Band gap of Ga4Se3S (P3m1) as a function of biaxial strain in the (0001) plane

This record follows a search for the biaxial strain in the (0001) plane that brings the band gap of Ga4Se3S (P3m1) to 2.740 eV, within 0.020 eV. All runs used PBE0@PBE in GPAW. The atomic positions and cell shapes were taken from a prior relaxation with PBE+D3(BJ). Calculations are available only at the following settings: -3.6, -2.4, -1.2 and 0 %.

The search begins with a run at 0 %. The result is 2.372 eV. With the first run at the edge of the range and its value too low, there is just one direction left. We continue with -2.4 % and obtain 2.745 eV. The result lies within the tolerance, and no further runs are needed.